# The volume per atom of AuSn4 (Ccce) and the biaxial strain in the (010) plane needed to hit the target

I wanted to find the biaxial strain in the (010) plane at which AuSn4 (Ccce) has a volume per atom of 25.28 Å³ (tolerance 0.02 Å³), so I ran GPAW with r2SCAN at several settings. Of all the settings, only -0.75, 0, +0.75 and +1.5 % are open to me for runs.

My first run, at 0 %, gave 25.45 Å³. The last result was too high, and since stretching a crystal usually gives it more volume, -0.75 % was the sensible next setting. That run gave 25.27 Å³.

This meets the target of 25.28 Å³ within the tolerance, and I ended the search after two runs. Exactly 25.28 Å³ should be reached near -0.708 %, interpolating between the results.